Which pressure brings the lattice parameter a of SnSiO4 (R-3m) to 5.7181 Å, within 0.0070 Å? Calculations with PBEsol, done in CP2K, settle this. Calculations can be done at 0, 2, 4 and 8 GPa and at no other setting.

Start at 0 GPa. The run gives 5.7910 Å. Result so far: too high. From physics, pressure usually shortens the lattice parameters. The search therefore continues with 2 GPa, which gives 5.7522 Å. A straight line through the last two runs reaches the target at about 3.8 GPa. The nearest available setting is 4 GPa. It gives 5.7172 Å. This is within the tolerance. The search ends.